# Volume per atom of PdPt7Si7Ge (Pm) as a function of biaxial strain in the (001) plane

Target: a volume per atom of 15.52 Å³ for PdPt7Si7Ge (Pm), within 0.03 Å³. Setting: biaxial strain in the (001) plane. Method: PET-MAD-S 1.6 in UPET 0.3.1. For this, the options are 0, +1, +2 and +3 %, with nothing outside that list.

The first run, at 0 %, gives 15.27 Å³. The current value is too low. It is known that stretching a crystal usually gives it more volume, so +1 % is the sensible next setting. It gives 15.43 Å³. A linear estimate from the last two runs points to about +1.6 %. The closest setting we can use is +2 %, and it gives 15.57 Å³. The target of 15.52 Å³ lies between what +1 % and +2 % give, and those two are neighbours, so no setting remains to try. Neither result is within tolerance. The best available is +2 % with 15.57 Å³, and linear interpolation suggests about +1.6 %.